### Worked exercise: searching crystals of space group R-3m for a given maximum zone-centre phonon frequency without LO shift

Calculations with PET-MAD-S 1.6 in UPET, one candidate at a time, are used to find which of 12 crystals of space group R-3m has a maximum zone-centre phonon frequency without LO shift of 563.61 cm⁻¹, within 20.00 cm⁻¹. The table below lists the bulk modulus for each candidate, taken from earlier calculations.

| candidate | bulk modulus (GPa) |
|---|---|
| Sr2NF | 57.28 |
| Pb2NCl | 58.92 |
| NbGaS4 | 82.44 |
| Sc3In2N5 | 193.70 |
| LiAg4Sb2 | 45.30 |
| AlGa4N5 | 251.25 |
| CuAu6 | 122.54 |
| InCuSn | 62.77 |
| HfZn3Ga3 | 83.62 |
| ZnPbSe2 | 62.36 |
| Hf5GeN8 | 220.97 |
| HgPbTe2 | 43.71 |

For crystals of space group R-3m, earlier results suggest that the maximum zone-centre phonon frequency without LO shift tends to be higher when the bulk modulus is higher. We let this guide the search.

A calculation for HgPbTe2 comes first and yields 105.55 cm⁻¹. Too low. We therefore choose Sc3In2N5, whose bulk modulus is higher (193.70 GPa), and find 683.22 cm⁻¹. Since the value is too high, we look for a lower bulk modulus. CuAu6, at 122.54 GPa, gives 203.31 cm⁻¹. At this point the search stops without a match. From the results so far and the rule that guided the search, the crystal we want should have a bulk modulus between 122.54 GPa and 193.70 GPa, yet none of the untried candidates falls in that range. The closest result came from Sc3In2N5, with 683.22 cm⁻¹.